Finding a crystal with a wanted effective electron mass among crystals that contain gallium

The question is which of 13 crystals that contain gallium has an effective electron mass of 0.40 mₑ, within 0.03 mₑ. We calculate the effective electron mass with revTPSS in VASP, one candidate at a time. We did not relax the structures with the same method. They had been relaxed with r2SCAN before these calculations. Earlier calculations already give the band gap for every candidate. These values are collected here.

```
candidate    structure  band gap (eV)
ScGa2InO6        P-3m1           2.27
GaPbBO4           Pnma           3.26
MgScGaO4           R3m           3.31
Al3GaCd2S8          C2           2.80
ScGaIn2N4         C2/m           0.79
Ga4In4As3P5       Amm2           0.68
Sc2GaIn2N5        R-3m           1.63
Ga4In4AsP7          Pm           0.98
GaInCu2O4         P2/m           0.55
Ga2In2GeO8        C2/m           1.70
Al2Ga3InAs6         Cm           0.72
GaSnBO4           Pnma           3.07
Sc3GaO6             R3           4.48
```

Among crystals that contain gallium, a larger band gap has mostly gone together with a larger effective electron mass in earlier results. That trend helps decide which candidate to try next. The first candidate is Ga2In2GeO8, and its effective electron mass comes out as 0.23 mₑ. Since the value is too low, we picked ScGa2InO6, which has a larger band gap of 2.27 eV. The result is 0.29 mₑ. A linear estimate from the two most recent results gives a band gap of about 3.32 eV. The nearest remaining crystal is MgScGaO4, with 3.31 eV, and it gives 0.40 mₑ. This crystal meets the target within the tolerance, so no further candidates were needed after three runs.